Our task is to find, among 13 crystals that contain palladium, a crystal with a volume per atom of 21.392 Å³, within 0.300 Å³. Each candidate is calculated in turn with PET-MAD-S 1.6, using UPET. We already know the mean atomic mass of all the candidates, and it is given in the following table.

| candidate | mean atomic mass (u) |
|---|---|
| PdPtSi2 (Pmn2_1) | 89.42 |
| LiPd (WC type) | 56.68 |
| NiPdSiGe (Pmc2_1) | 66.46 |
| TlAuPd2 (P4/mmm) | 153.55 |
| LiGaPdH6 (P-31c) | 21.01 |
| In3Pd2 (P-3m1) | 111.46 |
| SrPd2Ge2 (I4/mmm) | 89.14 |
| TiPdSi2 (Pmn2_1) | 52.61 |
| PdPt7Si7Ge (P1) | 108.83 |
| Pd8PI (P-4) | 100.92 |
| PdBi (CsCl type) | 157.70 |
| Cu3Pd (P4/mmm) | 74.26 |
| LuPdGe (P6_3mc) | 118.01 |

Since earlier results for crystals that contain palladium mostly pair a higher mean atomic mass with a larger volume per atom, we can use the mean atomic mass to steer the search among these candidates.

Beginning with NiPdSiGe, we find a volume per atom of 14.036 Å³. As the last result is too low, we pick TlAuPd2, whose mean atomic mass of 153.55 u is higher, and find 17.573 Å³. Since the value is too low, the search turns to a higher mean atomic mass, choosing PdBi (157.70 u). It gives 21.250 Å³. With this result inside the tolerance, we have found the crystal we were looking for.